## The effective hole mass of crystals of space group P-4m2: finding a suitable crystal

The problem is to find which of 11 crystals of space group P-4m2 has an effective hole mass of 1.6 mₑ, within 0.1 mₑ. The effective hole mass is calculated with LDA in GPAW, for one candidate at a time. Before these calculations, the structures were relaxed with a different method, PBEsol. For each candidate, the minimum direct gap has already been calculated. The table gives these values.

| candidate | minimum direct gap (eV) |
|---|---|
| B2PN | 0.383 |
| GaAlP2 | 1.507 |
| MgCdTe2 | 1.274 |
| YNbO4 | 1.941 |
| RbTiCuN2 | 1.217 |
| GaAlSb2 | 0.414 |
| NbInO4 | 2.322 |
| InAlN2 | 1.158 |
| Al2Ga3InP6 | 1.319 |
| InAlSb2 | 0.349 |
| ZnBeS2 | 3.182 |

For crystals of space group P-4m2, earlier results indicate that the effective hole mass is mostly larger where the minimum direct gap is larger. The choice of candidate is guided accordingly. We begin with InAlSb2, for which the calculation gives 0.1 mₑ. This is too low, so a crystal with a larger minimum direct gap is taken next: NbInO4, with a minimum direct gap of 2.322 eV. It gives 1.6 mₑ. The result matches the target of 1.6 mₑ within the tolerance, so this is the crystal we were looking for.